Selecting a crystal by its minimum direct gap from among crystals that contain aluminium

Which of 12 crystals that contain aluminium has a minimum direct gap of 2.964 eV, within 0.200 eV? The minimum direct gap is calculated for one candidate at a time, with r2SCAN in GPAW. For each candidate, the formation energy has already been calculated. These values are collected in the following table.

\begin{tabular}{lr}
\hline
candidate & formation energy (eV/atom) \\
\hline
AlInSbP (P-4m2) & -0.336 \\
AlAsO4 (P3\_121) & -2.120 \\
Al4As3P (I-42m) & -0.663 \\
TiAl2PbO6 (P4/mmm) & -2.380 \\
LuScAl2O6 (I-42m) & -3.425 \\
La2ScAlSe6 (Fm-3m) & -1.591 \\
Y3ScAl2N6 (Pmmm) & -1.466 \\
HfZnAl2N4 (Pm) & -1.269 \\
AlInO3 (R-3) & -2.500 \\
AlIn3As4 (Pm) & -0.440 \\
BaAl2SnO6 (I-42m) & -2.532 \\
KAlSiO4 (P6\_3) & -2.972 \\
\hline
\end{tabular}

In earlier results for crystals that contain aluminium, the formation energy and the minimum direct gap mostly move in opposite directions: a higher formation energy goes with a smaller minimum direct gap. This is used to select the next candidate.

The first candidate is AlAsO4, and its minimum direct gap comes out as 5.054 eV. Since the value lies above the target, Al4As3P follows, with its higher formation energy of -0.663 eV/atom. It yields 1.830 eV. According to a straight line through the last two points, the target lies at a formation energy of about -1.175 eV/atom. The remaining candidate closest to this is HfZnAl2N4 (-1.269 eV/atom), giving 2.987 eV. This crystal is therefore the one that was sought, and the search ends here.